## Which of the crystals of space group Cmcm came closest to the wanted volume per atom

Which of 13 crystals of space group Cmcm had a volume per atom of 8.9 Å³, within 0.5 Å³? To find out, we calculated the volume per atom of one candidate at a time, using LDA in VASP 6.6.1. Before starting, we collected the known mean atomic mass of each candidate in a table.

```
candidate  mean atomic mass (u)
CrB                          31
TiSi2                        35
Ga                           70
HfSi2                        78
YAu                         143
SnS                          75
CuO2                         32
WB                           97
Cu                           64
AgCl                         72
BaSi                         83
ZrSi2                        49
Au                          197
```

We used a trend seen in earlier results for crystals of space group Cmcm: those with a higher mean atomic mass mostly had a larger volume per atom. This guided which candidate we picked.

1. The first candidate was TiSi2, and its volume per atom came out as 13.6 Å³.
2. The last value was too high, so we looked for a lower mean atomic mass. With 31 u, CrB fit, and it gave 8.0 Å³.
3. Too low. We moved to a crystal with a higher mean atomic mass and chose CuO2, at 32 u. Its result was 8.8 Å³.

This crystal met the target of 8.9 Å³ within the tolerance, so we stopped.